We searched 13 crystals of two elements for one with a minimum direct gap of 8.932 eV, to within 0.300 eV. Candidates were calculated one after the other with HSE06@PBE in GPAW. The geometries entering these calculations come from a prior relaxation with PBEsol.

Before the search, the mean atomic mass of each candidate was already available. It is listed below.

| candidate | structure | mean atomic mass (u) |
|---|---|---|
| PbF2 | Pnma | 82 |
| MgF2 | P6_3/mmc | 21 |
| SnS2 | I4/m | 61 |
| Na2S | antifluorite | 26 |
| Al2O3 | C2/m | 20 |
| Sb2O3 | Pccn | 58 |
| CO2 | P6_222 | 15 |
| In2Te3 | P6_1 | 122 |
| Al2O3 | R-3c | 20 |
| SbS2 | C2/c | 62 |
| Sb2O3 | P-42_1c | 58 |
| Cs2Te | Fdd2 | 131 |
| Ta2O5 | Pbam | 63 |

The choice is guided by earlier results for crystals of two elements: those with a higher mean atomic mass mostly have a smaller minimum direct gap.

For the first candidate, Al2O3 (R-3c), the calculation yields a minimum direct gap of 7.978 eV.

Since the result is too low, we moved to a lower mean atomic mass and calculated CO2 (15 u), obtaining 8.777 eV.

The search is complete: this is the crystal being looked for.